# A crystal with a target defect formation energy from a set of strontium vacancies

Which of 11 strontium vacancies has a defect formation energy of 3.0 eV within 0.3 eV is determined by r2SCAN calculations in the unnamed plane-wave code, one candidate at a time.

Each candidate's outward shift of the neighbours, as obtained in earlier calculations, is given in the table.

| candidate | crystal structure | defect | mean outward shift of neighbours (Å) |
|---|---|---|---|
| SrCaF4 | P4/mmm | Sr vacancy, cell of 47 atoms | 0.094 |
| SrPt3P | P4/nmm | Sr vacancy, cell of 29 atoms | -0.074 |
| SrTa2O6 | P4/mmm | Sr vacancy, cell of 35 atoms | 0.070 |
| SrAlGe | P-6m2 | Sr vacancy, cell of 23 atoms | -0.155 |
| SrCl2 | fluorite | Sr vacancy, cell of 23 atoms | 0.085 |
| SrCu2O3 | Cmmm | Sr vacancy, cell of 35 atoms | 0.138 |
| Sr4AlMoO8 | Cmmm | Sr vacancy (site 1 of 2), cell of 27 atoms | 0.094 |
| SrAlGeH | P3m1 | Sr vacancy, cell of 35 atoms | 0.010 |
| Sr2As | I4/mmm | Sr vacancy (8-fold site), cell of 29 atoms | -0.136 |
| Sr3Ir2O7 | Ccce | Sr vacancy (8-fold site), cell of 47 atoms | 0.094 |
| Sr3NbAl2O9 | P-3m1 | Sr vacancy (site 2 of 2), cell of 44 atoms | 0.060 |

For strontium vacancies, earlier results show outward shifts of the neighbours and defect formation energies rising together in most cases, and the choice of candidates follows this.

The search begins with the Sr vacancy in SrCl2, at 11.1 eV.

The result is too high. Next is the Sr vacancy in SrPt3P, whose outward shift of the neighbours is smaller (-0.074 Å), giving 3.9 eV.

Too high, so we move to a smaller outward shift of the neighbours: the Sr vacancy in Sr2As, with -0.136 Å, gives -1.9 eV.

Search outcome: none found. The rule guiding the search, together with the values obtained so far, points to an outward shift of the neighbours from -0.136 Å to -0.074 Å. None of the remaining candidates lies in this interval. The nearest value, 3.9 eV, was obtained for the Sr vacancy in SrPt3P.